Goal: among 9 crystals of three elements, find one with a minimum direct gap of 1.533 eV, within 0.200 eV. Minimum direct gap is calculated one candidate at a time with HISS in the unnamed code. Before this step, each structure was relaxed with HSE06. Mean atomic mass, already available, per candidate:

| candidate | structure | mean atomic mass (u) |
|---|---|---|
| Sr2SnO4 | Cmce | 51 |
| SnPb6S7 | R-3m | 113 |
| SnPb6Se7 | R-3m | 137 |
| Bi2SO2 | Pnnm | 96 |
| SrB2C2 | I4/mcm | 27 |
| ZrZnN2 | P3m1 | 46 |
| CuScO2 | R-3m | 35 |
| GaBiO3 | Pcca | 65 |
| MgTiO3 | R3c | 24 |

Earlier results on crystals of three elements show a trend: where mean atomic mass is higher, minimum direct gap is mostly smaller. Candidates are chosen with this in mind.

Starting point CuScO2, result 4.372 eV. This is too high, so a crystal with a higher mean atomic mass comes next: GaBiO3, whose mean atomic mass is 65 u. It gives 3.779 eV. The result is above target, so Bi2SO2, with a higher mean atomic mass of 96 u, is next. It gives 2.502 eV. The last two points, joined by a straight line, reach the target at mean atomic mass ≈ 120 u. Next SnPb6S7 (113 u): 0.812 eV. After four runs, the search stops here. The trend in the results and the search rule place the wanted mean atomic mass between 96 u and 113 u, and no untried crystal has a value there. The nearest was SnPb6S7's, at 0.812 eV.